The goal is a maximum zone-centre phonon frequency without LO shift of 328.72 cm⁻¹, within 5.00 cm⁻¹. The candidates are 10 crystals of space group Imm2 that contain phosphorus. We compute them one by one using PET-OMat-S in UPET. From earlier calculations, we already know the bulk modulus of each candidate. Here they are.

| candidate | bulk modulus (GPa) |
|---|---|
| TaNbP2 | 197.3 |
| Ga3As2P | 63.8 |
| AlIn4P5 | 62.8 |
| In3Sb2P | 43.5 |
| Al3In2AsP4 | 69.7 |
| In3As2P | 51.0 |
| Al3P2N | 100.7 |
| ZrMoP2 | 157.2 |
| GaIn2SbP2 | 53.3 |
| Al7As6P | 69.3 |

For crystals of space group Imm2 that contain phosphorus, a higher bulk modulus mostly goes with a higher maximum zone-centre phonon frequency without LO shift. That is what earlier results show. So it guides which candidate we pick.

The first candidate is Ga3As2P. Its maximum zone-centre phonon frequency without LO shift comes out at 338.99 cm⁻¹.

That is too high. So we want a crystal whose bulk modulus is lower. We take AlIn4P5, with a bulk modulus of 62.8 GPa. It gives 402.91 cm⁻¹.

With AlIn4P5, we got further from the target. The rule of thumb did not hold here. The bulk modulus clearly is not the whole story. We need a lower result, so we take In3Sb2P, with a lower bulk modulus of 43.5 GPa. The calculation gives 285.19 cm⁻¹.

A linear estimate from the last two points says the bulk modulus should be about 50.6 GPa. The closest remaining candidate is In3As2P, with 51.0 GPa. Its result is 291.63 cm⁻¹.

The value is below the target. Next comes a crystal with a higher bulk modulus: GaIn2SbP2, at 53.3 GPa. Its result is 328.69 cm⁻¹.

This meets 328.72 cm⁻¹ within the tolerance. So the search has found its crystal.